### Searching crystals of space group R3 for a target band gap

We are looking among 9 crystals of space group R3 for one with a band gap of 2.72 eV, give or take 0.10 eV. Candidates are calculated one by one with optB88-vdW in SIESTA.

The table gives the mean atomic mass of each candidate, which is known in advance.

| candidate | mean atomic mass (u) |
|---|---|
| Zn2SiSnO6 | 37.35 |
| Pd4Bi4Te3Se | 143.61 |
| Sc2GaInO6 | 37.04 |
| Cd6Se5S | 91.78 |
| MgZn5O6 | 37.27 |
| LuAlGa2Se6 | 81.52 |
| Zn6Se5S | 68.27 |
| Li2TaNbO6 | 38.37 |
| Hg6Se5S | 135.87 |

For crystals of space group R3, earlier results point to a trend: as the mean atomic mass goes up, the band gap mostly goes down. So a higher mean atomic mass suggests a smaller band gap, and we pick accordingly. For the first candidate, Hg6Se5S, the band gap is 0.00 eV. We fell short, so the next pick has a lower mean atomic mass. That is Li2TaNbO6, with 38.37 u, giving 3.38 eV. The straight line through the two most recent results hits the target at about 57.41 u in mean atomic mass. Nearest remaining is Zn6Se5S, at 68.27 u, giving 1.31 eV. That wraps up the search. Going by the results so far and the rule we used to guide it, the crystal we want should have a mean atomic mass between 38.37 u and 68.27 u, but none of the untried candidates falls in that range. The closest result was Li2TaNbO6's, at 3.38 eV.